FeNi (P4/mmm): finding the strain along [100] under uniaxial stress that gives a chosen mean nearest-neighbour distance

Using TPSS in VASP, I searched for the strain along [100] under uniaxial stress that brings the mean nearest-neighbour distance of FeNi (P4/mmm) to 2.4701 Å, within 0.0070 Å. Runs can be done at -3, -1.5, 0, +1.5 and +3 % and at no other setting.

The first run, at 0 %, gave 2.4882 Å. At this point the result was too high. It is known that stretching a crystal usually moves its atoms apart, and that told me which side to search on. The next setting was -3 %, with a result of 2.4136 Å. The runs at -3 % and 0 % bracket the target. I tried -1.5 %, in between, and got 2.4509 Å. This search ended without a match. -1.5 % and 0 % are next to each other among the available settings, and their results enclose 2.4701 Å, yet both fall outside the tolerance. I record 0 % as the closest, with 2.4882 Å. Interpolating linearly between them puts the target at about -0.7 %.